## Looking through crystals that contain gallium for the right band gap

This search goes through 9 crystals that contain gallium looking for a band gap of 3.0 eV, within 0.1 eV. We run r2SCAN0 in VASP on one candidate at a time. From previous calculations we know the volume per atom for every candidate. Here they are:

| candidate | structure | volume per atom (Å³) |
|---|---|---|
| GaSb | zinc blende | 28.24 |
| YGaN2 | R-3m | 11.75 |
| GaInAs2 | P3m1 | 25.08 |
| GaP | zinc blende | 19.97 |
| Mg2GaIn3O8 | R-3m | 11.96 |
| Mg2Al3GaO8 | R-3m | 9.47 |
| GaAgTe2 | P-4m2 | 30.27 |
| GaAs | wurtzite | 22.33 |
| GaInN2 | R-3m | 10.76 |

For crystals that contain gallium, past results suggest that a smaller band gap usually comes with a larger volume per atom. We pick candidates with that in mind.

The search opens with GaAgTe2. Its band gap is 1.4 eV.

That is too low, so we moved to a crystal with a smaller volume per atom: GaInAs2, at 25.08 Å³. It gives 1.4 eV.

Too low. Going to a smaller volume per atom, we tried GaP (19.97 Å³) and got 3.1 eV.

This is the one we were looking for, found after three runs.